# A target maximum gap near the Fermi level among point defects in crystals that contain silicon

One of 10 point defects in crystals that contain silicon is to be found whose maximum gap near the Fermi level is 1.5 eV, to within 0.1 eV. HSE06 calculations in the unnamed plane-wave code treat one candidate at a time.

Each candidate's distance to the site's neighbours, as found in earlier calculations, is given in the table.

| candidate | crystal structure | defect | mean distance to neighbours (Å) |
|---|---|---|---|
| BeSiN2 | Pna2_1 | As-doped, cell of 64 atoms | 2.080 |
| Ca3SiO | Imma | 25% S | 2.646 |
| SiO2 | I-42d | Bi-doped, cell of 48 atoms | 2.079 |
| MgSiN2 | Pna2_1 | 12.5% Sb | 2.397 |
| Ag2HgSiTe2Se2 | C2 | Au-doped, cell of 32 atoms | 2.699 |
| ZnCu2SiSe4 | Pmn2_1 | Ge-doped, cell of 32 atoms | 2.381 |
| SiS2 | I-42d | Ga-doped, cell of 24 atoms | 2.280 |
| HfSiO4 | I4_1/amd | 25% V | 2.115 |
| Si6Ge3Sn | Imm2 | Ga-doped, cell of 30 atoms | 2.423 |
| CdSiP2 | I-42d | Mn-doped, cell of 40 atoms | 2.497 |

The choice uses a trend from earlier results for point defects in crystals that contain silicon: where the distance to the site's neighbours is larger, the maximum gap near the Fermi level is mostly smaller.

The first candidate is Ga-doped SiS2. Its maximum gap near the Fermi level comes out as 4.1 eV.

Since the value is too high, the next candidate has a larger distance to the site's neighbours: Ca3SiO with 25% S, with 2.646 Å. Result: 1.1 eV.

To raise the result, the next crystal has a smaller distance to the site's neighbours: Ga-doped Si6Ge3Sn, 2.423 Å, giving 0.4 eV.

Against the rule of thumb, the result for Ga-doped Si6Ge3Sn lies further from the target. Distance to the site's neighbours alone does not decide the outcome, and the search goes on. Since the value is too low, the next candidate has a smaller distance to the site's neighbours: Ge-doped ZnCu2SiSe4, with 2.381 Å. Result: 1.5 eV.

This is the crystal sought, and the search stops here after four runs.